Here is how I searched the 10 crystals of space group P3m1 for one with a density of states near the Fermi level of 0.63 states/eV per atom, to within 0.03 states/eV per atom. Each density of states near the Fermi level was calculated separately with r2SCAN in VASP. The geometries come from an earlier relaxation with rev-vdW-DF2, not from these calculations.

The mean atomic mass, which did not need calculating, is given for each candidate in the table below.

| candidate | mean atomic mass (u) |
|---|---|
| PtTeSe | 133.9 |
| IrSO | 80.1 |
| SnGeSiC | 57.9 |
| TiTaTe3Se | 115.1 |
| GeSn4C3 | 72.9 |
| TaSnTe3Se | 126.9 |
| Ge2SeS3 | 53.4 |
| WSnSeS3 | 79.6 |
| PtW2Te4Se2 | 136.8 |
| SiSnSbN | 70.6 |

In earlier results for crystals of space group P3m1, the ones with a higher mean atomic mass mostly have a higher density of states near the Fermi level too, so I picked candidates with that in mind.

For SnGeSiC, the first one I calculated, the result was 0.17 states/eV per atom. To bring the value up, the next candidate needed a higher mean atomic mass, so I took TiTaTe3Se (115.1 u), which gave 0.62 states/eV per atom. That matches 0.63 states/eV per atom, so this crystal is the one the search was after.